# Finding the pressure that gives HfPbSO2 (P4/mmm) the wanted minimum direct gap

Using the unnamed code with PBE, I searched for the pressure at which the minimum direct gap of HfPbSO2 (P4/mmm) comes to 1.479 eV, within 0.010 eV. For this check, the available settings are 0, 3, 6 and 12 GPa, so the answer has to come from one of those.

Run 1 at 0 GPa comes out at 1.572 eV. First run: an extreme setting, and the value is too high. There is nothing further out in that direction, so the search moves the other way. 3 GPa gives 1.524 eV. The last two runs, joined by a straight line, hit the target at roughly 5.8 GPa. 6 GPa is the nearest setting I can use, and it gives 1.475 eV. This one is inside the tolerance, and the search ends with three runs.